The question is which of 8 crystals of space group Pmm2 that contain selenium has a density of 4.468 g/cm³, within 0.090 g/cm³. I answer it by calculating the candidates one after another with MACE-MPA-0 in MACE. The mean atomic mass of each candidate is already known and is listed below.

```
candidate,mean atomic mass (u)
Zn6Te2SeS3,68.55
Hg4Te2SeS,146.07
Cd4Te2SeS,101.98
Zr2HfTiSe8,86.71
MgZn3Se4,67.04
Zn4Te2SeS,78.47
Ta2Se5,108.11
KInSeO,62.22
```

Among crystals of space group Pmm2 that contain selenium, earlier results show that a higher mean atomic mass mostly goes with a higher density. I let this guide which candidate to try.

Starting with Ta2Se5, I get 6.791 g/cm³ for the density. Since the result is too high, I moved to KInSeO, whose mean atomic mass is lower at 62.22 u. The result is 3.926 g/cm³. A straight line through the last two results puts the target at a mean atomic mass of about 70.90 u. Of the remaining candidates, Zn6Te2SeS3 comes nearest (68.55 u), and it gives 4.789 g/cm³. From a linear estimate over the last two runs, the mean atomic mass should be about 66.20 u. The closest remaining candidate is MgZn3Se4 at 67.04 u, which gives 4.530 g/cm³. This is the crystal I was looking for, so the search ends after four runs.